The question is this. At which biaxial strain in the (001) plane does the volume per atom of YSc6InN8 (Cmmm) reach 11.99 Å³, within 0.04 Å³? Calculations with PET-OMAD-S in UPET will answer it. Calculations are available only at the following settings: 0, +1.5, +3 and +4.5 %.

We begin at 0 %. The result is 11.73 Å³. The current value is too low. We recall that stretching a crystal usually gives it more volume. This points to +1.5 % as the next setting, and the calculation gives 12.00 Å³. The target of 11.99 Å³ is thus met. The search required two runs.